Which of 8 crystals of space group P2_1/c had a Debye temperature of 172.97 K, to within 20.00 K, was determined by calculating one candidate at a time with PET-OMAD-S in UPET 0.3.1.

The mean nearest-neighbour distance of each candidate was known from earlier calculations and is listed in the table below.

| candidate | mean nearest-neighbour distance (Å) |
|---|---|
| PdPtTe4 | 2.7167 |
| ZrO2 | 2.0814 |
| ZrS2 | 2.5339 |
| Pt2SiGe | 2.4303 |
| Ag2Te | 2.8291 |
| ZrSe2 | 2.6654 |
| ZrSnO4 | 2.0684 |
| PdPtAs4 | 2.4531 |

The choice of candidates followed earlier results for crystals of space group P2_1/c, in which a larger mean nearest-neighbour distance mostly came with a lower Debye temperature.

Calculation began with Pt2SiGe, whose Debye temperature came out at 282.93 K. The value lay above the target. ZrSe2, with a larger mean nearest-neighbour distance of 2.6654 Å, was calculated next and gave 277.14 K. Since the value was above the target, the search moved to a larger mean nearest-neighbour distance with Ag2Te, at 2.8291 Å, which gave 164.01 K. With this result, the crystal that had been sought was found after three runs.